Which of 10 crystals of space group P4/mmm has a transverse speed of sound of 4.6 km/s, within 0.1 km/s? We calculate the transverse speed of sound with PET-MAD-S 1.6 in UPET 0.3.1, one candidate at a time. We already know the volume per atom of each candidate from previous calculations. The values are as follows.

```
candidate	volume per atom (Å³)
PtRhMo6	15.264
ZrHfN2	11.891
Ge2SeS	21.201
HfWC2	11.146
Ti3NbN4	9.874
TaVAl6	15.024
TiAl	16.096
AgPt	16.189
ZnSnSeS	21.729
ZrHfCN	12.346
```

Earlier results for crystals of space group P4/mmm show that those with a larger volume per atom mostly have a lower transverse speed of sound. We use this to guide the choice. We begin the search with AgPt and obtain 1.5 km/s. We need a higher value, so we choose Ti3NbN4, with a smaller volume per atom of 9.874 Å³. Its result is 4.6 km/s. So this is the crystal we want. The search takes two runs in total.